I searched for the share of As replaced by Sb at which the lattice parameter b of Al3As2P (Cm) is 4.1710 Å, give or take 0.0100 Å, using PBE in VASP 6.6.1. The setup allows runs at 0, 25, 50, 75 and 100 %, but not at any other setting.

First I tried 100 % and got 4.2322 Å. After the first result came back too high at an end of the range, the search could only go one way. 75 % was next in line and returned 4.1725 Å. That was close enough, so the search ended after two runs.